### Searching crystals of three elements for a target minimum direct gap

Which of 14 crystals of three elements has a minimum direct gap of 2.5 eV, within 0.2 eV? To find out, I calculated the minimum direct gap with vdW-DF-cx in VASP for one candidate after another. Before these calculations, the crystal structures were relaxed with r2SCAN.

Here are the candidates with their mean atomic mass, which I had before the search.

```
candidate        mean atomic mass (u)
YVO4 (I4_1/amd)                  34.0
Tl2SnF6 (Fm-3m)                  71.3
TiSn3S8 (R-3m)                   55.0
BaZrS3 (Pnma)                    64.9
SiGe3O8 (Pmmm)                   31.2
ScAlN2 (C2/m)                    25.0
GaAlN2 (C2/m)                    31.2
AlB5N6 (P3m1)                    13.8
Li3SbO4 (P-43n)                  25.8
InAlN2 (C2/m)                    42.5
Ag2BiO3 (Pnn2)                   78.8
In2SnF6 (Fm-3m)                  51.4
ScAl3O6 (Cm)                     22.2
Al3Ga2Sb5 (R3m)                  82.9
```

In my earlier results for crystals of three elements, those with a higher mean atomic mass mostly have a smaller minimum direct gap. I used this to guide the choice, but only within crystals of three elements. I calculated GaAlN2 first. The result was 2.2 eV. Since the result was too low, the next candidate needed a lower mean atomic mass. I chose Li3SbO4, with 25.8 u, and got 2.4 eV. This crystal is the one I was looking for, so the search ends here.